Using MACE 0.3.16 and MACE-MPA-0, we look for the biaxial strain in the (001) plane at which the calculated density of Sr2RuSnO6 (I4/m) equals 6.02 g/cm³, allowing a deviation of 0.02 g/cm³. Keep in mind that runs are available only at 0, +1.2, +2.4 and +3.6 %, so the answer has to be one of these values.

As a starting point we take 0 %, and the result is 6.16 g/cm³. Since the value is too high and stretching a crystal usually lowers its density, there is no need to test settings on the other side. The next run, at +2.4 %, produces 5.99 g/cm³. One of the runs at 0 % and +2.4 % is above the target and the other below, so we choose +1.2 % between them. The result is 6.07 g/cm³. Although the target of 6.02 g/cm³ lies between the results for +1.2 % and +2.4 %, which are neighbours among the available settings, neither result is close enough to count. The best we can report is +2.4 %, giving 5.99 g/cm³. Interpolating linearly between the two results suggests that the target would be reached at about +2.0 %.